The question here is at which biaxial strain in the (11-20) plane the density of BaSrO2 (R-3m) reaches 5.853 g/cm³, within 0.010 g/cm³. I answer it with calculations using AM05 in SIESTA. The setup allows runs at -3.6, -2.4, -1.2 and 0 %, with no settings in between or beyond these.

I start at 0 %, which gives 5.586 g/cm³. So far the result is too low. It is known that stretching a crystal usually lowers its density. That points to -1.2 % as the next setting, and it gives 5.673 g/cm³.

A straight line through the last two runs reaches the target at about -3.7 %. The nearest available setting is -3.6 %, which gives 5.846 g/cm³. The result is within the tolerance, so no further runs are needed. The search took three runs in total.